The goal is a maximum atomic spin moment of 0.593 μB for Mn (bcc), within 0.008 μB. The setting varied is the pressure. Calculations use PBEsol in VASP. The available settings are limited to 0, 3, 6 and 9 GPa.

A first calculation is made at 0 GPa. It returns 0.704 μB.

The first run used the setting at one end of the range, and its value is too high. Only settings on one side of it remain. The next run uses 6 GPa. It gives 0.592 μB.

The result is close enough to the target. The search finishes after two runs.